Sought: the biaxial strain in the (0001) plane at which Si7Ge3 (R3m) has a volume per atom of 20.770 Å³, within 0.050 Å³. Calculations with PBEsol in Quantum ESPRESSO. Of all settings, only -1, 0, +1 and +2 % can be used for runs.

At +2 % the value is 21.449 Å³.

It is known that stretching a crystal usually gives it more volume. With the value too high, this favours 0 %, which gives 20.784 Å³.

That matches 20.770 Å³ within tolerance, and the search stops here, after two runs.